## A target elastic constant C11 among crystals that contain tantalum

Among 13 crystals that contain tantalum, we look for one with an elastic constant C11 of 273.06 GPa within 20.00 GPa, calculating the elastic constant C11 with PET-OMat-S in UPET for one candidate at a time. The following table shows the volume per atom of each candidate, taken from earlier calculations.

| candidate | structure | volume per atom (Å³) |
|---|---|---|
| Li2TaPO6 | R-3 | 9.12 |
| TaMoC2 | P4/mmm | 10.84 |
| Ta4W3 | R3m | 17.82 |
| HfTaVC3 | P-3m1 | 10.90 |
| TaNb2W5 | I4/mmm | 16.85 |
| TiTaSi2 | P4/mmm | 16.83 |
| Ta2VC3 | P-6 | 11.33 |
| TaRuN2 | P-3m1 | 10.45 |
| Ta2Al5Rh | P4/mmm | 15.95 |
| Zr2Ta3CrN6 | P3m1 | 11.16 |
| TaNiSi | half-Heusler | 15.09 |
| TaB2 | P6/mmm | 9.22 |
| Ta2W3CN4 | P3m1 | 10.68 |

Earlier results for crystals that contain tantalum show that those with a larger volume per atom mostly have a lower elastic constant C11. This guides the choice of candidates.

The first candidate is Ta2VC3, and its elastic constant C11 comes out as 317.94 GPa. Since the result is too high, the next candidate has a larger volume per atom. We choose TaNiSi (15.09 Å³) and obtain 278.04 GPa. The result for TaNiSi, 278.04 GPa, satisfies the target of 273.06 GPa, so the search stops after two runs.